### A target mean nearest-neighbour distance and where to find it among crystals of space group I-4m2

The task is to find, among 9 crystals of space group I-4m2, one with a mean nearest-neighbour distance of 2.370 Å (within 0.030 Å). Candidates are calculated one by one using PBE in VASP.

The table below gives the mean atomic mass of each candidate, which is known beforehand.

```
candidate   mean atomic mass (u)
TiAl2Ag                    52.43
Sr2MnReSb4                112.93
Al2InN3                    35.13
ZnPb2Se2S                 111.63
SnBiSbS4                   82.53
SiGeO4                     27.45
Mg2HgTe2Se                 97.23
TiWO4                      49.28
FeCoNi2                    58.04
```

For crystals of space group I-4m2, the mean atomic mass and the mean nearest-neighbour distance have mostly risen together in earlier results. So we pick candidates with that in mind.

1. For TiAl2Ag, the first candidate, the calculation gives 2.778 Å.
2. That is too high, so next is a crystal with a lower mean atomic mass. This is SiGeO4, at 27.45 u, and it gives 1.809 Å.
3. By a linear estimate, the target needs a mean atomic mass of about 41.91 u. Among the remaining crystals, Al2InN3 is closest at 35.13 u. Its result is 1.961 Å.
4. The result is too low. We move to TiWO4, whose mean atomic mass is higher at 49.28 u, and get 1.970 Å.

The window for the mean atomic mass is 49.28 u to 52.43 u, based on the results so far and the rule guiding the search. Checked against the untried candidates, it comes up empty. The nearest value we found was 1.970 Å, for TiWO4. The search ends without a match.